Among 9 crystals that contain tin, one with a band gap within 0.1 eV of 2.3 eV is sought. Calculations are performed with LDA in Quantum ESPRESSO for a single candidate at a time. The geometries were taken from an earlier relaxation with PBEsol. The mean atomic mass of each candidate is already known and is listed below.

```json
[
  {"candidate": "BaSnO3", "structure": "I4/mcm", "mean atomic mass (u)": 61},
  {"candidate": "SnPbTeS", "structure": "R3m", "mean atomic mass (u)": 121},
  {"candidate": "SrSc2SnO6", "structure": "R32", "mean atomic mass (u)": 39},
  {"candidate": "Au2SnPbTe4", "structure": "I-4", "mean atomic mass (u)": 154},
  {"candidate": "NaLiMoSnO6", "structure": "R3", "mean atomic mass (u)": 34},
  {"candidate": "GeSn3C2", "structure": "P3m1", "mean atomic mass (u)": 75},
  {"candidate": "SnF2", "structure": "P4_12_12", "mean atomic mass (u)": 52},
  {"candidate": "CoNi3Sn4", "structure": "P2/m", "mean atomic mass (u)": 89},
  {"candidate": "Sn2SeS", "structure": "P3m1", "mean atomic mass (u)": 87}
]
```

Earlier results for crystals that contain tin show that those with a higher mean atomic mass mostly have a smaller band gap. This guides the choice of candidates.

For GeSn3C2, the first candidate, the band gap comes out as 0.0 eV. The value is below the target. A lower mean atomic mass is therefore sought, and NaLiMoSnO6 (34 u) is calculated next, giving 2.3 eV. This result matches the target within the tolerance, so the crystal is the one being looked for. The search required two runs.